Which of 14 crystals of space group P3m1 had a minimum optical phonon frequency of 20.54 cm⁻¹, within 5.00 cm⁻¹? To find out, we calculated the minimum optical phonon frequency of one candidate at a time, using PBE+D3(BJ) in CP2K.

The following table shows the volume per atom for each candidate, taken from earlier calculations.

```
candidate,volume per atom (Å³)
GaInN2,13.77
AlInSbN,21.69
Cd2HgSeS2,26.88
LaInTe3,37.51
AlIn2As3,26.65
AlB2SbP2,16.57
Hg2TeS,30.65
GaIn2Sb3,33.39
ZnHgPI,27.68
SiGe3,22.30
InBSbN,17.49
InAlN2,13.07
Hg2TeSe,32.78
Al2AsP,21.52
```

Among crystals of space group P3m1, a larger volume per atom had mostly gone together with a lower minimum optical phonon frequency in earlier results. This pattern helped us decide which candidate to try.

We started with InAlN2. Its minimum optical phonon frequency was 142.15 cm⁻¹.

The last value was too high, so we looked for a larger volume per atom. With 33.39 Å³, GaIn2Sb3 fit, and it gave 29.70 cm⁻¹.

Too high. We moved to a crystal with a larger volume per atom and chose LaInTe3, at 37.51 Å³. Its result was 19.05 cm⁻¹.

Its result fell within the tolerance of the target, and we ended the search after three runs.